The pressure is adjusted until the lattice parameter c of WMoP2Br2 (P-6m2) lies within 0.0080 Å of 12.2611 Å. Each run uses rev-vdW-DF2 as implemented in VASP 6.6.1. Only the settings 0, 0.5, 1 and 2 GPa are accessible in the calculations.

The search begins at 1 GPa, which gives 12.3276 Å.

The value obtained so far was too high. It is known that pressure usually shortens the lattice parameters. The next run therefore used 2 GPa, on the side this points to. It gave 12.2568 Å.

This result lies within the tolerance, so the search ends here.

Between the runs, the value 12.2611 Å is crossed at about 1.939 GPa, according to interpolation.